# Target band gap within crystals of space group I-4

We want a crystal with a band gap of 4.3 eV, within 0.2 eV, from a list of 13 crystals of space group I-4. Method: r2SCAN, program: unnamed code, one candidate per run.

The mean atomic mass of each candidate is already known:

<table>
<tr><th>candidate</th><th>mean atomic mass (u)</th></tr>
<tr><td>LiGa2AgSe4</td><td>71</td></tr>
<tr><td>BeSeO4</td><td>25</td></tr>
<tr><td>AlPO4</td><td>20</td></tr>
<tr><td>LaYV2O8</td><td>38</td></tr>
<tr><td>Zr2TiGeO8</td><td>36</td></tr>
<tr><td>BeAg2SnSe4</td><td>82</td></tr>
<tr><td>SrCaTiPtO6</td><td>47</td></tr>
<tr><td>BeTeO4</td><td>33</td></tr>
<tr><td>Li2CdSiTe4</td><td>83</td></tr>
<tr><td>ZnCuAgGeS4</td><td>55</td></tr>
<tr><td>BeSO4</td><td>18</td></tr>
<tr><td>Ga2CuAuS4</td><td>66</td></tr>
<tr><td>InTlTeS4</td><td>82</td></tr>
</table>

Among crystals of space group I-4, a higher mean atomic mass mostly goes with a smaller band gap in earlier results. We use that to guide the choice. The first run is BeAg2SnSe4, giving 0.9 eV. Too low, so we chose SrCaTiPtO6, with a lower mean atomic mass of 47 u. It gives 1.3 eV. That falls short. Trying a lower mean atomic mass with BeSO4 (18 u) gives 7.9 eV. Going by a linear estimate, the target sits at a mean atomic mass of about 34 u. We ran BeTeO4 (33 u), the closest left, and got 3.5 eV. The linear estimate points to a mean atomic mass of about 30 u. Closest among the rest is BeSeO4, with 25 u. Result: 5.2 eV. Wrapping up the search here. None of the candidates we haven't tried has a mean atomic mass between 25 u and 33 u, which is where the results so far and the guiding rule say the wanted crystal should be. BeTeO4 came closest with 3.5 eV.